Finding the pressure that gives Si (diamond) a chosen width of the top valence band

The goal here is to find the pressure at which Si (diamond) has a width of the top valence band of 3.99 eV, within 0.02 eV. We answer this with LDA, using the unnamed code. The set of allowed settings is limited to -2, -1, 0, 0.9, 2.1, 4.5, 9, 15 and 22.5 GPa.

The first run, at 0 GPa, gives 3.94 eV. We are below the target, but one run cannot tell us the direction. A second run at 0.9 GPa gives 3.98 eV. That is close enough to 3.99 eV, and no further runs are needed.